Goal: among 13 films with (100) faces that contain germanium, one with a work function of 4.628 eV, within 0.050 eV. Candidates run one by one with PBEsol in GPAW 26.7.0.

Earlier calculations give the mean nearest-neighbour distance of each candidate:

| candidate | crystal structure | film | mean nearest-neighbour distance (Å) |
|---|---|---|---|
| Co2SiGe(100) | P2_1 | 13.4 Å | 2.3208 |
| HfTiSi3Ge(100) | C2 | 4.3 Å | 2.4966 |
| TiNiGe2(100) | Pmn2_1 | 3.9 Å | 2.4354 |
| TiGe2(100) | Fddd | 5.0 Å | 2.5124 |
| Zr2SiGe(100) | Pmn2_1 | 7.6 Å | 2.5819 |
| CoIrGe2(100) | P2_1 | 9.5 Å | 2.3817 |
| Ba5Mg3In2Ge5(100) | – | 12 Å, In at the surface | 2.9984 |
| CeNi2Ge2(100) | I4/mmm | 8.2 Å | 2.4369 |
| MnAlGe(100) | P4/nmm | 5.8 Å | 2.4867 |
| PtGe(100) | Pnma | 8.6 Å | 2.4756 |
| Hf3Ge2(100) | P4/mbm | 3.6 Å | 2.7415 |
| TiGeSb(100) | P4/nmm | 7.4 Å | 2.6775 |
| TiMoSi2Ge2(100) | C2 | 6.3 Å | 2.5439 |

The choice is guided by earlier results for films with (100) faces that contain germanium: where the mean nearest-neighbour distance is larger, the work function is mostly smaller. Beginning with Ba5Mg3In2Ge5(100), the result is 3.274 eV. That is too low, so the next candidate has a smaller mean nearest-neighbour distance: PtGe(100), with 2.4756 Å. It gives 4.869 eV. The last two results, joined by a straight line, reach the target at a mean nearest-neighbour distance of approximately 2.5546 Å. The next candidate is therefore TiMoSi2Ge2(100) (2.5439 Å), giving 4.400 eV. By a straight line through the last two points, the target lies near 2.5107 Å in mean nearest-neighbour distance. TiGe2(100) (2.5124 Å) is nearest and gives 4.014 eV. With TiGe2(100) the result moved away from the target. So mean nearest-neighbour distance is not all that counts, and the search continues. With the result too low, the next pick was MnAlGe(100), whose mean nearest-neighbour distance was smaller at 2.4867 Å. It gave 4.645 eV. This is the crystal sought, found after five runs.